Identifying, among crystals with the cubic perovskite structure, a crystal of given shear modulus

The task is to find which of 10 crystals with the cubic perovskite structure has a shear modulus of 107 GPa, within 5 GPa. The shear modulus is calculated for one candidate at a time with HSE06 in VASP. For each candidate, the volume per atom from earlier calculations is given in the following table.

| candidate | volume per atom (Å³) |
|---|---|
| SrTiO3 | 11.8 |
| LiTaO3 | 12.1 |
| SrSnO3 | 13.4 |
| TaAgO3 | 12.4 |
| KTaO3 | 12.7 |
| BaZrO3 | 14.7 |
| NaTaO3 | 12.2 |
| CaSiO3 | 9.1 |
| LiPbBr3 | 41.2 |
| CsPbBr3 | 42.4 |

The selection relies on a trend seen in earlier results for crystals with the cubic perovskite structure: a larger volume per atom mostly accompanies a lower shear modulus.

The first calculation, for CsPbBr3, gives 9 GPa. With the value too low, the next choice is SrSnO3, whose volume per atom of 13.4 Å³ is smaller. The calculation gives 100 GPa. Joining the two latest results by a straight line gives a volume per atom of roughly 11.2 Å³ for the target. Among those left, SrTiO3, with 11.8 Å³, lies nearest. Its result is 125 GPa. As the result lies above the target, TaAgO3 is chosen next for its larger volume per atom of 12.4 Å³. It yields 106 GPa. This lies within the tolerance, which identifies this crystal as the one sought.